**Memo: strain along [001] under uniaxial stress needed to reach a target band gap for GaAlN2 (P4/mmm)**

Question: at which strain along [001] under uniaxial stress does the band gap of GaAlN2 (P4/mmm) reach 2.280 eV, within 0.007 eV? Calculations with HSE06@PBE in GPAW are used to answer it. The crystal structures had been relaxed with PBE before these calculations. Runs are available only at -3, -2, -1 and 0 %.

At 0 %, the starting point, the result is 2.134 eV. The first run used the setting at one end of the range, and its value came out too low. Only settings on one side remain, so −1 % is next. It gives 2.172 eV. From the last two points, a linear estimate places the target at about −3.8 %. The run at −3 %, the closest setting, returns 2.281 eV. The result meets the target (2.280 eV) within tolerance. Search complete.